### Search over biaxial strain in the (0001) plane for a chosen minimum direct gap of AlGaIn2O6 (R3)

The task is to find the biaxial strain in the (0001) plane at which AlGaIn2O6 (R3) has a minimum direct gap of 2.167 eV, to within 0.010 eV. I use PBE+D3 in SIESTA for the runs. The geometries come from a prior relaxation carried out with PBE. The available settings are -3, -2, -1 and 0 %. I cannot run the calculation at any other value.

The first run, at 0 %, gives 1.929 eV.
Run one was made at the extreme setting and fell short of the target. With the remaining settings all on one side, -2 % came next. Its result was 2.106 eV.
From the last two runs, a linear estimate gives roughly -2.7 %. I use -3 %, as close as the settings allow, and get 2.171 eV.
This result is close enough to the target of 2.167 eV, and I end the search after three runs.